Finding the share of Te replaced by S at which CdTe (zinc blende) reaches a target mean nearest-neighbour distance

The task is to tune the share of Te replaced by S for CdTe (zinc blende) until its mean nearest-neighbour distance is 2.6232 Å, give or take 0.0100 Å. Each run is a PBE calculation in CP2K. The available settings are 0, 25, 50, 75 and 100 %. No other values can be run.

At 0 %, the first run gives 2.8708 Å. The first run used the setting at one end of the range, and its value came out too high. Only settings on one side remain, so 50 % is next. It gives 2.6767 Å. The last two runs define a straight line. It meets the target at roughly 64 %. At 75 %, the nearest setting, we get 2.6287 Å. The result lies within the tolerance, so the search is over.